Share of Ga replaced by Al and the lattice parameter b of Ga3InAs3P (Pm)

The aim was to find the share of Ga replaced by Al at which the lattice parameter b of Ga3InAs3P (Pm) reached 4.0428 Å, within 0.0008 Å. Each run was a PBEsol calculation in VASP. The calculations could be set up only at the following settings: 0, 33.3, 66.7 and 100 %.

At 0 %, the first result was 4.0306 Å. Because the first run had already used an extreme setting and its value was too low, the search could only move in one direction. The next run used 33.3 %, which gave 4.0368 Å. A linear estimate from the last two runs put the target at about 66 %, so the next run was at 66.7 %, the closest setting available. It gave 4.0414 Å. The direction was right, but the target was not yet reached, so 100 % came next and gave 4.0453 Å. The search closed with no setting inside the tolerance. The results for 66.7 % and 100 %, two neighbouring settings, lay on either side of 4.0428 Å. Of these, 66.7 % was closer, giving 4.0414 Å. A linear estimate put the target at roughly 79 %.